### Protocol: setting the effective hole mass of W2Se3S (single layer) through the share of W replaced by Mo

The question here is which share of W replaced by Mo gives W2Se3S (single layer) an effective hole mass of 0.59 mₑ, to within 0.01 mₑ. Calculations with PBEsol, run in GPAW 26.7.0, are used to answer it. Within this protocol, a run can be made at each of 0, 25, 50, 75 and 100 %, and at no setting outside this list.

A first calculation at 25 % returns 0.49 mₑ.

This is too low. One run does not show which way to move, so a second run is made at 75 %. It gives 0.59 mₑ. With this the target of 0.59 mₑ is met within the tolerance, and the search is complete.